I looked for the biaxial strain in the (0001) plane that brings the band gap of Sc4GeTe7 (P-3m1) to 0.337 eV, within 0.010 eV, using PBE in VASP 6.6.1 and trying one setting after another. The crystal structures themselves had been relaxed beforehand with rev-vdW-DF2. The settings open to us are -1.6, -0.8, 0, +0.8 and +1.6 %, and no other values can be run.

The first run, at 0 %, gave 0.381 eV. It was too high, and without a second point I had no idea which way to go, so I ran -1.6 % as well, giving 0.272 eV. From a linear estimate based on the last two runs, the target should lie near -0.65 %, so I went to the nearest available setting, -0.8 %, and got 0.338 eV. Since this lies within the tolerance, the search was complete after three runs.